## Screening crystals that contain tin by effective hole mass

This search asks which of 11 crystals that contain tin has an effective hole mass of 0.9 mₑ, within 0.1 mₑ. We calculate the effective hole mass with r2SCAN+rVV10 in VASP 6.6.1, one candidate at a time.

From earlier calculations, the band gap of every candidate is known:

| candidate | band gap (eV) |
|---|---|
| Sn3SeS5 (P3m1) | 1.1 |
| MgCdSn2O4 (P4mm) | 1.3 |
| Ge3Sn5O8 (Cm) | 1.7 |
| SnPbBr4 (R-3m) | 2.3 |
| Sn8Se5S3 (P1) | 0.9 |
| Sn8TeSe7 (Cm) | 0.8 |
| PtSnS4 (P-3m1) | 1.1 |
| Sn5PbO8 (P-1) | 1.5 |
| Si11Sn (C2) | 0.7 |
| ZrSn2Se3S3 (Cm) | 0.6 |
| Sn3O4 (P2_1/c) | 2.0 |

Among crystals that contain tin, a larger band gap mostly goes with a larger effective hole mass, according to earlier results. The search uses this to pick candidates.

Sn8TeSe7 comes first and gives an effective hole mass of 0.4 mₑ. Too low, so we choose Sn3SeS5, whose band gap is larger at 1.1 eV. Its result is 0.6 mₑ. A linear estimate from the last two results places the target near a band gap of 1.6 eV. The closest remaining candidate is Ge3Sn5O8, at 1.7 eV, which yields 1.1 mₑ. From a straight line through the last two points, the target lies at a band gap near 1.5 eV. The nearest remaining crystal, Sn5PbO8 at 1.5 eV, returns 0.8 mₑ. The result falls within the tolerance of the target, so this crystal is the one sought, found after four runs.